Among 14 crystals that contain sodium, the target is a longitudinal speed of sound of 3.090 km/s to within 0.100 km/s. Calculations use PET-OMAD-S in UPET and treat one candidate at a time. Earlier calculations already provide the volume per atom for each candidate. These values are:

\begin{tabular}{lr}
\hline
candidate & volume per atom (Å³) \\
\hline
Na2CdPb (F-43m) & 24.8 \\
Na3As2PI2 (Fmm2) & 32.2 \\
Na5Mg (P-62m) & 33.0 \\
Na3PSe4 (I-43m) & 23.6 \\
NaAgTe (P4/nmm) & 24.9 \\
NaLi7Se4 (P-43m) & 18.7 \\
Na3SbSe4 (I-43m) & 25.4 \\
NaSc2AgTe4 (P4/mmm) & 25.6 \\
Na4Br3Cl (Pm-3m) & 25.2 \\
NaLiSi2Ge2N6 (Cm) & 11.1 \\
Na8MgIn3Pb4 (P-6m2) & 29.6 \\
NaSb2 (cubic Laves) & 29.2 \\
NaLiGe2 (C2) & 20.1 \\
NaNbO3 (R-3) & 12.9 \\
\hline
\end{tabular}

Earlier results show a trend for crystals that contain sodium. Those whose volume per atom is larger mostly have a lower longitudinal speed of sound, and this guides the selection. The search begins with Na8MgIn3Pb4, which gives 2.526 km/s. To bring the value up, Na3SbSe4 is chosen for its smaller volume per atom of 25.4 Å³. It yields 2.699 km/s. Below target, so the search moves to Na3PSe4, with a smaller volume per atom (23.6 Å³), and obtains 3.027 km/s. This crystal meets the target of 3.090 km/s, and the search stops here.